We want to know at which biaxial strain in the (110) plane the band gap of CsRbH2 (P4/mmm) reaches 3.567 eV, within 0.010 eV. We answer this with HSE06@PBE calculations in GPAW. The atomic positions and cell shapes had already been relaxed with PBEsol, not with the method used for these calculations. Runs are available at -2.4, -1.2, 0, +1.2 and +2.4 % and at no other settings.

Starting at +2.4 %, we get a result of 3.407 eV. With the starting setting at the edge of what is available and its result below the target, the search can only proceed in one direction. It moves to +1.2 %, where the calculation returns 3.464 eV. Drawing a straight line through the last two points puts the target near -1.0 %. We run the closest available setting, -1.2 %, and obtain 3.572 eV. That is within the tolerance, and the search stops here, after three runs in total.